Using PBEsol in VASP 6.6.1, we look for the share of Pt replaced by Ag that brings the volume per atom of Pt (fcc) to 15.0 Å³, within 0.1 Å³. Keep in mind, though, that runs are possible at 0, 25, 50, 75 and 100 % and nowhere in between.

Beginning at 100 %, the result is 16.6 Å³.

The first run lay at the limit of the available settings, and its value is too high. Of the settings left, 50 % is taken next. The result is 15.7 Å³.

Following a straight line through the last two results lands us near 11 %. Running at the closest setting, 0 %, we get 15.0 Å³.

This lands close enough to 15.0 Å³, so we are done after three runs.